We seek the share of Ti replaced by Hf at which Ti2SiGe (Pmmm) attains a volume per atom of 17.0 Å³ to within 0.1 Å³, determining it through PBE calculations in CP2K. It should be kept in mind that the available settings are limited to 0, 25, 50, 75 and 100 %.

The first run, at 75 %, gives 17.8 Å³.
Being too high, the value calls for a second run to find the direction, and at 25 % this yields 16.3 Å³.
A linear estimate based on the two latest runs gives roughly 48 %, and the calculation at the closest available setting, 50 %, returns 17.0 Å³.
Since this meets the target of 17.0 Å³ within the tolerance, the search ended here, having required three runs in all.